The aim is to find which of 12 crystals that contain scandium has a band gap of 2.480 eV to within 0.100 eV. Candidates are taken one at a time and calculated with PW91 in GPAW.

Earlier calculations provide the formation energy of every candidate, as summarized in the following table.

| candidate | structure | formation energy (eV/atom) |
|---|---|---|
| ScTe | NiAs type | −1.2005 |
| KScHf2O6 | Pmm2 | −3.1035 |
| YScP2 | P4/mmm | −1.5851 |
| ScAgSe2 | P4/mmm | −0.9635 |
| ScGaN2 | P3m1 | −1.0137 |
| YScAlN3 | P3m1 | −1.5023 |
| La2ScAlO6 | P4/mmm | −3.3603 |
| ScInO3 | R3c | −2.5592 |
| ScInN2 | P4/mmm | −0.7583 |
| YScO3 | P3m1 | −3.5262 |
| Lu2ScAlO6 | P4/mmm | −3.0235 |
| ScAlInN3 | P3m1 | −0.8544 |

In crystals that contain scandium, as earlier results show, the band gap mostly decreases as the formation energy becomes higher. This served as our guide in the search. We start with ScAgSe2, which gives 0.000 eV. Since the value is too low, the next choice is KScHf2O6, with a lower formation energy of −3.1035 eV/atom. Its result is 3.619 eV. A straight-line estimate through the latest two results gives a formation energy of about −2.4300 eV/atom. Of the candidates not yet calculated, ScInO3 lies nearest, at −2.5592 eV/atom, and yields 2.776 eV. Since the value is too high, the next choice is YScP2, with a higher formation energy of −1.5851 eV/atom. Its result is 0.000 eV. It is worth recording how this search ended. The runs completed so far, read alongside the search rule, indicate that the crystal we are looking for should have a formation energy between −2.5592 eV/atom and −1.5851 eV/atom. None of the remaining candidates lies in that window, so the search closes without a result. Of the crystals computed, ScInO3 came closest, with 2.776 eV.